We look for the biaxial strain in the (001) plane that gives Ta3NbO10 (Pm) a band gap of 2.167 eV, within 0.020 eV. Each run is a PBE calculation in CP2K. The crystal structures were relaxed beforehand with a different method, PBEsol. Runs were possible at a fixed set of settings only. These were -3.6, -2.4, -1.2 and 0 %.

At 0 %, the calculation gives 1.813 eV. With -2.4 %, the value is 2.075 eV. This setting comes next because the first run, at one end of the range, gave a value that was too low. Only one side was left to try. A straight line through the last two runs hits the target at about -3.2 %. The nearest available setting is -3.6 %. It gives 2.174 eV. The target is reached, and the search ends after three runs.